The search seeks, among 10 crystals that contain indium, one with an estimated Vickers hardness of 7.27 GPa to within 0.10 GPa, calculating each candidate in turn with WC in SIESTA. For each candidate, the bulk modulus from earlier calculations is as follows.

\begin{tabular}{lr}
\hline
candidate & bulk modulus (GPa) \\
\hline
AlInAs2 (I-42d) & 64.86 \\
In6SbAs2P3 (P31m) & 57.82 \\
In4Sb3P (P-4m2) & 47.21 \\
InP (zinc blende) & 66.08 \\
InAlSb2 (I-42d) & 49.17 \\
Al3InP4 (P-43m) & 79.55 \\
InN (zinc blende) & 126.27 \\
GaIn3Sb4 (P-43m) & 44.99 \\
GaInP2 (P-4m2) & 71.81 \\
InP (wurtzite) & 65.20 \\
\hline
\end{tabular}

Earlier results for crystals that contain indium show that those with a higher bulk modulus mostly have a higher estimated Vickers hardness, which guides the choice of candidates.

1. Calculation begins with InAlSb2, whose estimated Vickers hardness is 3.79 GPa.
2. To raise the result, InN, with a higher bulk modulus of 126.27 GPa, is calculated next: 7.20 GPa.

This crystal is therefore the one sought, and the search ends.